Aim of this experiment: find the pressure that brings the mean nearest-neighbour distance of W2MoO9 (Cmmm) to 1.898 Å (tolerance 0.001 Å). Method: RPBE, as implemented in SIESTA. No settings other than 0, 2.5, 5, 7.5 and 10 GPa can be used for a run.

Run 1 is made at 5 GPa. Result: 1.907 Å. Known from physics: pressure usually brings the atoms closer together. With the current value too high, the search moves to 7.5 GPa and obtains 1.900 Å. The direction was right, but the step was too short. The next run is at 10 GPa, further on. It gives 1.894 Å. Since 7.5 GPa and 10 GPa are adjacent settings and their results lie on opposite sides of the target of 1.898 Å, the search cannot go further. Neither is close enough. Of the two, 7.5 GPa comes nearer, giving 1.900 Å. Drawing a straight line between the two results, the target would lie at about 8.3 GPa.